# How the biaxial strain in the plane normal to [001] sets the shortest interatomic distance of Ti2InB2 (P-6m2)

For Ti2InB2 (P-6m2), we look for the biaxial strain in the plane normal to [001] that brings the shortest interatomic distance to 1.733 Å, allowing a tolerance of 0.004 Å. Each run is a PBE calculation in the unnamed code. Keep in mind that runs are possible at -2.47, 0, +1.35, +1.63 and +1.81 % and at no other settings.

We begin at 0 %, which gives 1.779 Å. We know that stretching a crystal usually moves its atoms apart. With the current value too high, this points to -2.47 % as the next setting, and the run there gives 1.735 Å. This is within the tolerance, so the search ends here.